This section describes a search over 14 crystals that contain zinc. The target is a band gap of 2.079 eV, with a tolerance of 0.100 eV, and each band gap is computed with PBE in CP2K 2026.2, one candidate at a time. All structures used here were first relaxed with PBEsol.

Each candidate's mean atomic mass is already available and is shown in the table.

```
candidate     structure  mean atomic mass (u)
Mn3ZnO7             R-3                    31
ZnCdF4             Cmmm                    42
Zn2AlAg2As         P4mm                    75
Sc3Zn2AlO8         R-3m                    30
Mg2ZnCdW4O16         C2                    51
SrZnOsO4           I4mm                    58
TiZn          CsCl type                    57
Mg3ZnO4            R-3m                    25
SrCaZn4Bi4         P2/m                   123
MnZn2S3           I-4m2                    47
Zn5SnS6            P3m1                    53
LaScZnO4           I4mm                    45
Mg4ZnO5            C2/m                    24
ZnCd2SeS2          P3m1                    72
```

In crystals that contain zinc, as earlier results show, the band gap mostly decreases as the mean atomic mass becomes higher. This served as our guide in the search.

For Mg4ZnO5, the first candidate, the calculated band gap is 3.404 eV. Since the value is too high, the next choice is MnZn2S3, with a higher mean atomic mass of 47 u. Its result is 2.042 eV. This crystal therefore meets the requirement, which completes the search after two runs.